# Single layers screened for a wanted effective hole mass

This section identifies which of 9 single layers has an effective hole mass of 0.10 mₑ, within 0.02 mₑ. We calculated candidates one by one with PBE+D3(BJ) in the unnamed plane-wave code. The candidates and their band gap, taken from earlier calculations, are given below.

| candidate | band gap (eV) |
|---|---|
| In2Se3 | 1.25 |
| WMoSe4 | 1.52 |
| MoSe2 | 1.56 |
| Ga2TeSe | 1.25 |
| ZnCd3Se4 | 2.05 |
| LuBiS2O | 0.85 |
| HfS2 | 1.21 |
| NbReMoS6 | 1.25 |
| CaBiS2F | 0.78 |

Earlier results for single layers show that those with a larger band gap mostly have a larger effective hole mass. We used this to guide the choice.

The first calculation, for Ga2TeSe, gives 0.19 mₑ.

The value is too high. The next candidate, HfS2, has a smaller band gap of 1.21 eV and gives 0.25 mₑ.

The result for HfS2 runs against the expected trend. So the band gap does not fully determine the outcome. To lower the result, we chose LuBiS2O, whose band gap is smaller (0.85 eV). This gives 0.10 mₑ.

This crystal meets the target of 0.10 mₑ, and the search ends.